The question addressed here is the biaxial strain in the (001) plane needed for the maximum zone-centre phonon frequency without LO shift of Al3Ga2As5 (I-4m2) to reach 365 cm⁻¹ within 1 cm⁻¹. It is answered by PBE calculations run in VASP. Calculations are available only at -1.6, -0.8, 0, +0.8 and +1.6 %.

The search starts at +0.8 %, where the result is 370 cm⁻¹. A value above the target after one run leaves the direction open, so the next run is placed at -0.8 %. The result is 381 cm⁻¹. A linear estimate from the last two runs places the target near +1.53 %. The closest setting that can be used is +1.6 %, and it yields 365 cm⁻¹. This meets the target 365 cm⁻¹ within the tolerance, and no further run is needed.

For reference, the runs described above are listed below in the sequence in which they were made.

| strain (%) | max. phonon at Γ, no LO shift (cm⁻¹) |
|---|---|
| 0.8 | 370 |
| -0.8 | 381 |
| 1.6 | 365 |